The question addressed here is at which pressure the elastic constant C12 of AgBr (rock salt) reaches 44.2 GPa, within 0.7 GPa. It is answered by PET-OMAD-S calculations in UPET. Runs can be performed at 2, 4, 6 and 8 GPa and at no other settings.

A first calculation at 6 GPa gives 54.3 GPa. This exceeds the target. To establish which way the value changes, a second run is made at 4 GPa, with the result 53.5 GPa.

Since the last step moved towards the target without reaching it, the setting is advanced further, to 2 GPa, where the value is 43.9 GPa. The result is within the tolerance, so the search is complete after three runs. From interpolation between the calculated points, a value of exactly 44.2 GPa corresponds to about 2.06 GPa.

The table below lists every run from the preceding description, ordered by time of execution.

<table>
<tr><th>pressure (GPa)</th><th>C12 (GPa)</th></tr>
<tr><td>6</td><td>54.3</td></tr>
<tr><td>4</td><td>53.5</td></tr>
<tr><td>2</td><td>43.9</td></tr>
</table>